Which of 14 crystals of three elements has a longitudinal speed of sound of 5.170 km/s, within 0.200 km/s? The longitudinal speed of sound is calculated for one candidate at a time, with r2SCAN in the unnamed plane-wave code. The table below shows the volume per atom for each candidate. The values come from earlier calculations.

| candidate | structure | volume per atom (Å³) |
|---|---|---|
| ScAu7Pt | Imm2 | 17.4 |
| CdWN2 | P6_3/mmc | 11.3 |
| ZrNbB4 | P6/mmm | 9.7 |
| Al2NiCu | P4/mmm | 12.3 |
| AlRu2Ge | P4/mmm | 13.3 |
| Ga5InAs6 | P3m1 | 23.7 |
| HfNbC2 | P4/mmm | 11.8 |
| Hg4TeS3 | P-43m | 28.3 |
| TaAl6W | Cmmm | 15.2 |
| TiAlC2 | P4/mmm | 10.0 |
| Pd3PtSi4 | Pm | 14.9 |
| Li3NbS4 | P-43m | 27.9 |
| VNi4Mo | Pmmm | 11.6 |
| SrCuN | P6_3/mmc | 15.1 |

Earlier results for crystals of three elements show a trend. Those with a larger volume per atom mostly have a lower longitudinal speed of sound. We use this to guide the choice. We start with TiAlC2, which gives 9.686 km/s. Since the value is too high, we move to a larger volume per atom. The candidate is Ga5InAs6 (23.7 Å³), which gives 4.847 km/s. This is under the target. Next is ScAu7Pt, with a smaller volume per atom of 17.4 Å³. The result is 3.206 km/s. The result for ScAu7Pt went the wrong way. The volume per atom is clearly not the only factor. The search goes on. Since the value is too low, we move to a smaller volume per atom. The candidate is CdWN2 (11.3 Å³), which gives 5.322 km/s. CdWN2 meets the target with 5.322 km/s. This took four runs.